# Screening bismuth-doped crystals for a desired change in volume per atom

The question considered here is which of 14 bismuth-doped crystals reaches a change in volume per atom of 2.88 % to within 0.20 %. Calculations in UPET with PET-MAD-S 1.6 address it, candidate by candidate. For each candidate, the distance to the site's neighbours has been determined in previous calculations, as summarised in the table below.

| candidate | crystal structure | defect | mean distance to neighbours (Å) |
|---|---|---|---|
| Ge3C | P3m1 | Bi-doped, cell of 32 atoms | 2.597 |
| MgZn3O4 | P3m1 | Bi-doped, cell of 32 atoms | 2.222 |
| Si7Ge3 | Cm | Bi-doped, cell of 30 atoms | 2.637 |
| Si4SnC5 | I-4m2 | Bi-doped, cell of 50 atoms | 2.198 |
| Sn4Pb2Te3Se3 | P2/m | Bi-doped, cell of 24 atoms | 3.112 |
| TiC | rock salt | Bi-doped, cell of 32 atoms | 2.307 |
| RhIr3O8 | Cmmm | Bi-doped, cell of 24 atoms | 2.122 |
| InCuSe2 | I-42d | Bi-doped, cell of 32 atoms | 2.821 |
| Co4SiGe3 | R3 | Bi-doped, cell of 32 atoms | 2.755 |
| Si7Sn | Amm2 | Bi-doped, cell of 32 atoms | 2.617 |
| Zr2Ti3N5 | R-3m | Bi-doped, cell of 40 atoms | 2.379 |
| Ge2Sb2Te5 | Cm | Bi-doped, cell of 36 atoms | 3.135 |
| Cu3AuSn4 | P2/m | Bi-doped, cell of 32 atoms | 2.828 |
| Mg2Sn | antifluorite | Bi-doped, cell of 24 atoms | 3.041 |

The choice of candidates draws on earlier results for bismuth-doped crystals, which indicate that a larger distance to the site's neighbours mostly goes together with a smaller change in volume per atom.

The first candidate is Bi-doped MgZn3O4, with a change in volume per atom of 3.80 %. To lower the result, a candidate with a larger distance to the site's neighbours is selected, namely Bi-doped Zr2Ti3N5 (2.379 Å). It yields 1.87 %. Linear estimation from the two latest results indicates a distance to the site's neighbours of about 2.297 Å. Of those remaining, Bi-doped TiC (2.307 Å) is the nearest, and it gives 3.03 %. With this result, the crystal sought has been found, the target of 2.88 % having been met after three runs.